One candidate at a time, PBE calculations in GPAW are used to find which of 10 crystals that contain zinc reaches a minimum direct gap of 1.500 eV, to within 0.080 eV. The table below lists the formation energy for each candidate, as obtained in earlier calculations.

```
candidate,structure,formation energy (eV/atom)
Li2ZnSnS4,Pmn2_1,-0.91
MgZn2N2,P-3m1,-0.15
MgZnCdO3,Cm,-1.67
Mg3Zn4CdO8,Pm,-1.81
ZnAl6SnN8,Pm,-0.96
Zn3Ge3P4Cl4,Imm2,-0.20
Zn5PbS6,P3m1,-0.71
Zn2CdSeS2,P3m1,-0.69
Ta2Zn2O7,C2/m,-2.23
ZnPb2Se2S,Cm,-0.52
```

In earlier results for crystals that contain zinc, the minimum direct gap is mostly smaller where the formation energy is higher. This was taken as a guide for the search among crystals that contain zinc.

For Li2ZnSnS4, taken first, the minimum direct gap is found to be 1.830 eV.

The value exceeds the target. A higher formation energy is chosen, that of Zn2CdSeS2 (−0.69 eV/atom), giving 0.537 eV.

The value falls short of the target. A lower formation energy is chosen, that of Zn5PbS6 (−0.71 eV/atom), giving 1.283 eV.

Search closed without a match. From the results so far and the rule used to guide the search, the wanted crystal is expected to have a formation energy between −0.91 eV/atom and −0.71 eV/atom, but none of the untried candidates falls in that range. The closest result was obtained for Zn5PbS6, at 1.283 eV. Runs made: three runs.